## Selecting from crystals of space group P-4m2 by band gap

Among 10 crystals of space group P-4m2, which has a band gap of 2.1 eV, within 0.1 eV? We calculate the band gap for one candidate after another with LDA in CP2K.

The table lists the known mean atomic mass of every candidate.

```
candidate   mean atomic mass (u)
AlGaIn2P4                     56
AlBN2                         16
Cd2TeSe                      108
ZrTiNi2Ge2                    67
ZrTi3O8                       30
Zn2TeSe                       84
KYCdN2                        54
Ga3InP4                       56
Si5Sn3                        62
Hg2TeSe                      152
```

The choice is guided by a trend seen in earlier results for crystals of space group P-4m2: a higher mean atomic mass mostly comes with a smaller band gap.

A first calculation, for Ga3InP4, yields a band gap of 1.2 eV. The result falls short of the target. We therefore choose AlBN2, whose mean atomic mass is lower (16 u), and obtain 3.0 eV. Linear estimate from the last two points: a mean atomic mass of about 36 u. The closest remaining candidate is ZrTi3O8, at 30 u, which gives 2.0 eV. Since this agrees with the target 2.1 eV, the crystal sought has been found.